Here 8 crystals of space group Pm are checked one at a time for an effective hole mass of 0.71 mₑ, to within 0.04 mₑ, using r2SCAN in the unnamed plane-wave code. Before the calculations, each structure was relaxed with PBEsol.

Earlier calculations give the band gap for each candidate:

```
candidate      band gap (eV)
Ca4ZrHf3S12              0.8
Zn2CdHgTe2Se2            0.6
Mg3CdO4                  2.3
Al4Ga4As5P3              1.5
BaCaTi2O6                2.6
Li4Cd2GeSnS8             2.6
ZrSi3Ge2N8               2.9
BaCaZr2O6                3.7
```

The choice is guided by earlier results for crystals of space group Pm. There, crystals with a larger band gap mostly had a larger effective hole mass. First up is BaCaZr2O6, with an effective hole mass of 1.66 mₑ. The result is too high. We move to Al4Ga4As5P3, whose band gap is smaller at 1.5 eV, and get 0.28 mₑ. By a linear estimate, the target needs a band gap of about 2.2 eV. Among the remaining crystals, Mg3CdO4 is closest at 2.3 eV. Its result is 1.38 mₑ. The search stops here without a match. Going by the results so far and the rule behind the search, the crystal we want should have a band gap between 1.5 eV and 2.3 eV, but none of the untried candidates falls in that range. The closest result was for Al4Ga4As5P3, at 0.28 mₑ.